Calculations with PET-OMat-S in UPET 0.3.1 are used to find, among 11 crystals of space group P-1, one whose longitudinal speed of sound is 3.4 km/s within 0.2 km/s. Candidates are taken one at a time. The following table lists the volume per atom of the candidates, drawn from calculations carried out earlier.

```
candidate       volume per atom (Å³)
Ta2NiO6                       12.917
Sc6Al3GaIn2N12                10.903
TiTa8NbMo2                    17.737
YAl10InN12                     9.418
PdPt3Si4                      15.263
HfTi2VO8                      11.108
TaW12Mo                       16.263
Hf2TiVO8                      11.588
Pb10TeSeS8                    28.146
WMoO6                         14.031
Si5Pb                         23.216
```

Earlier results for crystals of space group P-1 show that those with a larger volume per atom mostly have a lower longitudinal speed of sound. This trend, which holds for crystals of space group P-1, guides the choice of candidates.

Beginning with Ta2NiO6, the result is 4.4 km/s. The result is above the target, which points to a crystal with a larger volume per atom. TaW12Mo, whose volume per atom is 16.263 Å³, gives 5.0 km/s. The result for TaW12Mo moved away from the target, against the rule of thumb, so volume per atom is not all that counts. The search continues. Since the result exceeds the target, Si5Pb is chosen next for its larger volume per atom of 23.216 Å³. Its value is 5.4 km/s. With Si5Pb the result moves the wrong way, so the volume per atom is only a rough guide. The search continues from here. Since the result exceeds the target, Pb10TeSeS8 is chosen next for its larger volume per atom of 28.146 Å³. Its value is 3.3 km/s. The crystal sought has therefore been found, after four runs.